### Finding the biaxial strain in the (0001) plane that gives CaMg2As2 (P-3m1) a chosen band gap

We want to find the biaxial strain in the (0001) plane at which the band gap of CaMg2As2 (P-3m1) comes to 1.018 eV, to within 0.010 eV, and use PBEsol calculations in VASP for this purpose. The calculations can only be run at the following settings: -0.75, 0, +0.75 and +1.5 %.

A first calculation at 0 % yields 1.142 eV. Too high, then. To learn which way to go, a second run is made at +0.75 %, and it gives 1.077 eV. A straight line through the last two runs reaches the target at about +1.43 %. The nearest setting available is +1.5 %, which gives 1.013 eV. With this value inside the tolerance, the search is complete after three runs.